Which of 13 crystals that contain chlorine has a minimum direct gap of 3.69 eV, within 0.20 eV? To find out, the minimum direct gap is calculated with PBE+D3 in SIESTA for one candidate at a time. Values of the volume per atom, known from earlier calculations, are available for all candidates and are gathered below.

```
candidate                   volume per atom (Å³)
CdCl2 (R-3m)                                25.1
CsCdCl3 (cubic perovskite)                  29.8
BaCaCl2F2 (R3m)                             23.5
CsClO3 (R3m)                                19.2
KClO3 (R3m)                                 15.9
MgCl2 (CdI2 type)                           22.7
CaCdCl4 (C2/m)                              26.3
Cs2SnPbBr5Cl (Amm2)                         39.2
RbClO3 (R3m)                                17.2
Cs2BaSnBr5Cl (Amm2)                         41.8
Cs2CdSnBr5Cl (Amm2)                         35.6
LaBrCl2 (Pm)                                28.1
Ca2AsCl (P3m1)                              29.8
```

Earlier results for crystals that contain chlorine show that those with a larger volume per atom mostly have a smaller minimum direct gap. This trend guides the choice of candidates.

The first candidate is LaBrCl2, whose minimum direct gap comes out at 3.47 eV.

This is too low, so a crystal with a smaller volume per atom comes next: CaCdCl4, with 26.3 Å³. It gives 3.74 eV.

Here the target of 3.69 eV is met, and the crystal in question has been found after two runs.